We want a crystal among 11 crystals of four elements whose mean nearest-neighbour distance is 2.9263 Å to within 0.0300 Å. Each candidate is calculated separately with PET-OMat-S in UPET. The following table gives the mean atomic mass, already known, for each candidate.

| candidate | structure | mean atomic mass (u) |
|---|---|---|
| Cs4SnPbSe6 | Cm | 111 |
| Al2In3Sb3As2 | Imm2 | 91 |
| MgZn2CdS4 | Amm2 | 49 |
| Zn3Cd2Se2S3 | Cm | 68 |
| MgPb5Te3Se3 | P3m1 | 140 |
| ZrSi5Ge3C3 | Pm | 40 |
| Al2In2Sb3As | Pmm2 | 90 |
| AlGaInP3 | P6_3mc | 51 |
| HfCo2WO8 | Amm2 | 51 |
| AlGaIn2Sb4 | I-4 | 102 |
| LiFe6Si2Ge2 | R3m | 49 |

Earlier results for crystals of four elements show that those with a higher mean atomic mass mostly have a larger mean nearest-neighbour distance. This guides the choice. The search starts with MgZn2CdS4, which yields 2.4066 Å. The last result is below the target, so AlGaIn2Sb4 follows, whose mean atomic mass of 102 u is higher. It yields 2.7441 Å. Drawing a straight line through the last two points gives a mean atomic mass of about 131 u for the target. MgPb5Te3Se3, with 140 u, is the nearest remaining candidate and gives 2.9288 Å. This crystal is the one that was looked for, so the search ends after three runs.